This brief searches 14 crystals of 5 elements for a formation energy of −3.042 eV/atom within 0.100 eV/atom. Candidates are calculated one by one with r2SCAN in the unnamed code. The mean atomic mass of each candidate is already known and is listed below.

| candidate | structure | mean atomic mass (u) |
|---|---|---|
| AlGaIn4As4P2 | P1 | 76.5 |
| Al2Ga2GeSb2Te | C2 | 79.6 |
| BaAlBO3F2 | P-62c | 32.6 |
| Mg2SiGeSn2O10 | Cm | 34.2 |
| Sr3TaIn3Si2O14 | P321 | 46.5 |
| Al2B4Sb2As3P | Cm | 49.7 |
| BaCaTiRuO6 | Pmmm | 42.2 |
| ZnAu2SiSe2S2 | C2 | 88.7 |
| Zr2Hf4TiIrSi8 | Pm | 85.1 |
| BaGaBO3F2 | P-62c | 38.0 |
| CdCu2PbTeS3 | Cm | 83.8 |
| Zn2CdSn3Se3S3 | P31m | 77.7 |
| Al3Ga2In3As2P6 | P1 | 56.3 |
| LuNbSiGeO8 | I-4m2 | 41.4 |

The choice is guided by earlier results for crystals of 5 elements: where the mean atomic mass is higher, the formation energy is mostly higher too.

The first candidate is Zr2Hf4TiIrSi8, with a formation energy of −0.750 eV/atom.

As the value is above the target, Sr3TaIn3Si2O14 is chosen next for its lower mean atomic mass of 46.5 u. It yields −2.773 eV/atom.

By a linear estimate, the target corresponds to a mean atomic mass of about 41.4 u. Of the remaining candidates, LuNbSiGeO8 is closest at 41.4 u. Its result is −2.847 eV/atom.

Too high, so the search moves to a lower mean atomic mass and takes BaGaBO3F2, with 38.0 u. The result is −3.057 eV/atom.

Close enough to −3.042 eV/atom, so this crystal is the one looked for.